Among 10 point defects in crystals that contain aluminium, we search for one with a maximum gap near the Fermi level of 2.595 eV, within 0.100 eV, calculating each candidate in turn with r2SCAN in the unnamed code.

Earlier calculations already give the distance to the site's neighbours of each candidate, listed below.

\begin{tabular}{lrrr}
\hline
candidate & crystal structure & defect & mean distance to neighbours (Å) \\
\hline
ScAlIn2O6 & R3 & Sn-doped, cell of 40 atoms & 2.0900 \\
AlGa3In2N6 & P3m1 & O-doped, cell of 36 atoms & 2.0556 \\
AlGa2In2As5 & R3m & Cd-doped, cell of 40 atoms & 2.6145 \\
AlIn4Sb5 & Cm & Pb-doped, cell of 30 atoms & 2.9649 \\
LiAl10CuO16 & P2/m & Zn-doped, cell of 28 atoms & 1.9387 \\
Al2Os & I4/mmm & Zn-doped, −1.6\% biaxial strain in the (001) plane, cell of 48 atoms & 2.7901 \\
Sr3Al2O6 & I4/mmm & S-doped, cell of 44 atoms & 2.2161 \\
MgAl2O4 & Cmcm & Na-doped, cell of 42 atoms & 2.2318 \\
Al2GaP3 & P3m1 & Zn-doped, cell of 24 atoms & 2.3658 \\
Al2AsP & P-4m2 & Ti-doped, cell of 32 atoms & 2.4470 \\
\hline
\end{tabular}

Among point defects in crystals that contain aluminium, a larger distance to the site's neighbours mostly goes with a smaller maximum gap near the Fermi level, according to earlier results. The search uses this to pick its next candidate.

O-doped AlGa3In2N6 goes first, with a maximum gap near the Fermi level of 0.611 eV. The result falls short. The next candidate, Zn-doped LiAl10CuO16, has a smaller distance to the site's neighbours of 1.9387 Å and yields 2.561 eV. This crystal fits the target, and the search finishes after two runs.